**Effect of biaxial strain in its plane on the ionisation energy of ZrHfSe2S2 (single layer)**

At which biaxial strain in its plane does the ionisation energy of ZrHfSe2S2 (single layer) reach 5.979 eV, within 0.020 eV? Calculations with PBEsol in GPAW 26.7.0 answer this question. Runs are restricted to -2, -1, 0, +1 and +2 %, and no intermediate settings can be computed.

The first run, at -1 %, gives 5.710 eV. The result falls short of the target. To find which way to move, a second run is made at -2 %, with 5.606 eV.

According to a straight line through the last two runs, about +1.6 % should meet the target. The run at +2 %, the closest setting, gives 5.977 eV. With this, the search is complete after three runs.